This entry looks for a band gap of 1.19 eV, to within 0.04 eV, among 8 crystals of space group P3m1, calculating one candidate at a time with PBE in FLEUR MaX-R8.1. For the structures, a prior PBEsol relaxation was used.

Known mean atomic mass for all candidates:

```
candidate	mean atomic mass (u)
Hg2AsI	150.8
ScInBN3	35.4
CdPb2SeS2	111.7
HgPb2SeS2	126.3
SiPbBi2	163.3
ZnPb2SeS2	103.8
Zn6Cd2Se3S5	63.4
In2NiAg2Au	116.8
```

For crystals of space group P3m1, past results show a higher mean atomic mass usually together with a smaller band gap. Candidates are picked accordingly. Starting with HgPb2SeS2, the result is 0.24 eV. Since this falls short, a candidate with a lower mean atomic mass is chosen: ScInBN3 (35.4 u), which returns 1.19 eV. Close enough to 1.19 eV. This crystal is the one, found after two runs.